**The share of Si replaced by Sn at which Si3Ge3N8 (R-3m) reaches the target longitudinal speed of sound**

The task is to determine the share of Si replaced by Sn that brings the longitudinal speed of sound of Si3Ge3N8 (R-3m) to 10.025 km/s ± 0.200 km/s, by calculations with PBE in the unnamed plane-wave code. The accessible settings are limited to 0, 33.3, 66.7 and 100 %.

Starting at 100 %, the calculation returns 6.907 km/s. A value too low at the extreme setting leaves settings on one side only. Of these, 33.3 % comes next. Its result is 8.739 km/s. The last step went the right way but not far enough. The next run, at 0 %, gives 9.961 km/s. The target was 10.025 km/s. This result is within the tolerance, so no further run is needed.

The runs described above are listed below in the order in which they were made.

\begin{tabular}{lr}
\hline
share replaced (\%) & longitudinal speed of sound (km/s) \\
\hline
100 & 6.907 \\
33.3 & 8.739 \\
0 & 9.961 \\
\hline
\end{tabular}